**Biaxial strain in the (001) plane as a control on the in-plane stress of Sc3Ga2N5 (I4/mmm)**

This section traces a search for the biaxial strain in the (001) plane at which the in-plane stress of Sc3Ga2N5 (I4/mmm) equals −9.98 GPa, within 0.80 GPa, based on PBE calculations performed in the unnamed plane-wave code. It should be kept in mind that the calculations were restricted to -2.4, -1.2, +1.2 and +2.4 %.

The first run, at +1.2 %, gives 3.78 GPa. The current value is too high, and the physics offers a clear guide here: more stretching needs more tensile stress. Following this, the search turns to −1.2 %, where the value is −4.52 GPa. A straight line through the last two runs reaches the target at about −2.8 %. The nearest available setting is −2.4 %, which gives −9.88 GPa. The value falls within the tolerance, and the search stops here, having used three runs.